Which of 9 crystals of three elements has a Young's modulus of 340 GPa, within 9 GPa? We calculate the Young's modulus for one candidate at a time with MACE-MPA-0 in MACE. The following table lists the volume per atom for each candidate, taken from earlier calculations.

```
candidate,structure,volume per atom (Å³)
VAlFe2,Heusler,11.73
Ti2NbN3,Cmmm,10.02
Al5As4P,Imm2,22.80
Al2CoCu,Heusler,12.14
Mg6Te5Se,P3m1,33.22
Fe3CoNi8,P2/m,11.18
In5CuO8,F-43m,13.86
Ti2CrN3,P-3m1,9.10
Ga4InN5,I-4,12.41
```

Earlier results for crystals of three elements show that those with a larger volume per atom mostly have a lower Young's modulus. This guides the choice of the next candidate.

We start with Fe3CoNi8, which gives 261 GPa. Since the value is too low, the next choice is Ti2CrN3, with a smaller volume per atom of 9.10 Å³. The calculation returns 335 GPa. That identifies the crystal in question, which ends the search after two runs.